For Si2GeO6 (C222), the density is to be brought to 2.73 g/cm³, within 0.01 g/cm³, by choice of biaxial strain in the (100) plane. Each run is a calculation with PET-OMat-S in UPET 0.3.1. Only the following settings are available for calculation: -1, 0, +1 and +2 %.

First run: +1 %, result 2.76 g/cm³.

With the value too high, the next setting is chosen on the side indicated by physics: stretching a crystal usually lowers its density. This gives +2 %, with the result 2.73 g/cm³.

This meets the target 2.73 g/cm³ within the tolerance. The search ends, having taken two runs.